The task is to find the thickness of a film with (10-10) faces that puts the work function of Zr2AlN (P6_3/mmc) at 3.380 eV, with a tolerance of 0.020 eV. We calculate with PBEsol, using SIESTA. Structure relaxation was done separately, with PBE. The available settings are 5.6, 8.5, 11.3 and 14.1 Å. There are no runs at any other setting.

The first run is at 5.6 Å and gives 3.613 eV.

Too high at an extreme setting means the search can only move one way. The next run uses 11.3 Å and returns 3.288 eV.

Since the target lies between the values at 5.6 Å and 11.3 Å, we pick 8.5 Å from that range. Result: 3.393 eV.

That is close enough to 3.380 eV, within the tolerance, so the search ends after three runs.